Finding the pressure that sets the density of InP (zinc blende)

For InP (zinc blende), the density should be 5.14 g/cm³, within 0.02 g/cm³. Which pressure gives this? LDA calculations in VASP 6.6.1 are used to find out. Runs are possible only at 0, 2, 4 and 6 GPa.

The calculation at 6 GPa comes first. It gives 5.24 g/cm³. The current value is too high. Physics tells us that pressure raises the density. This points to 4 GPa, which gives 5.13 g/cm³. The value lies within the tolerance, so we stop. Interpolation between the runs puts exactly 5.14 g/cm³ at about 4.18 GPa.